Finding the thickness of a film with (111) faces that gives SrCl2 (fluorite) the wanted minimum direct gap

At what thickness of a film with (111) faces does the minimum direct gap of SrCl2 (fluorite) come to 5.504 eV (within 0.007 eV)? To find out, we ran PBE+D4 calculations in the unnamed plane-wave code. Runs can only be done at the following settings: 4, 8, 12 and 16 Å.

Starting at 16 Å, we get 5.535 eV.

With the first run at one end of the range and its value too high, the remaining choices all lie on one side. Running 12 Å gives 5.505 eV.

This falls inside the tolerance, so the search is finished.